**Target band gap in crystals of four elements**

We look for a band gap of 0.987 eV, within 0.100 eV, among 11 crystals of four elements. Each candidate gets its own WC calculation in GPAW. The crystal structures were relaxed beforehand with r2SCAN.

Already known for all candidates is the mean atomic mass, listed here:

| candidate | structure | mean atomic mass (u) |
|---|---|---|
| SiGeSn2O8 | R3m | 38.8 |
| In4SbAs2P | Pm | 95.2 |
| CsRb3Na2O6 | Pmm2 | 44.3 |
| CdHg2SnS4 | Pmmm | 95.1 |
| Co3PtSi2Ge2 | Pm | 71.7 |
| Ba2ZrHfO6 | Fm-3m | 64.0 |
| ZrTiPb2O6 | P4mm | 64.9 |
| Zn3InAs2P | P-6m2 | 70.3 |
| Li14P2N6O3 | P-3 | 11.6 |
| ScZn4AlO7 | P6_3/mmc | 34.3 |
| HfTiNbN3 | P-3m1 | 60.2 |

Among crystals of four elements, those with a higher mean atomic mass mostly have a smaller band gap. We use this trend to choose the next candidate.

ScZn4AlO7 is calculated first and gives 1.822 eV. Above target. We move to a higher mean atomic mass and calculate CsRb3Na2O6, at 44.3 u. This gives 0.925 eV. This is within the tolerance. The search is complete.